Which of 10 crystals that contain fluorine has a transverse speed of sound of 1.649 km/s, within 0.050 km/s? We calculate the transverse speed of sound for one candidate at a time with PET-MAD-S 1.6+D3(BJ) in UPET 0.3.1.

Known mean atomic mass of each candidate:

| candidate | structure | mean atomic mass (u) |
|---|---|---|
| NbInF8 | Amm2 | 36 |
| BaLiTeF | P4/nmm | 73 |
| Sc2In2As3F3 | C2 | 60 |
| Li2LuYF8 | I-4 | 36 |
| Al4N3F3 | C2 | 21 |
| Sc2In2Sb3F3 | C2 | 74 |
| CaPbF4 | R-3m | 54 |
| CsRbTiF6 | P3m1 | 42 |
| Cs7KF8 | Fm-3m | 70 |
| BaSr3F8 | Pm-3m | 46 |

Among crystals that contain fluorine, a higher mean atomic mass mostly goes with a lower transverse speed of sound. Earlier results show this, and the search uses it.

The search begins with Sc2In2As3F3, which gives 1.910 km/s.

Too high. We pick a candidate with a higher mean atomic mass, Cs7KF8 (70 u). The result is 1.645 km/s.

This is the crystal the search looked for.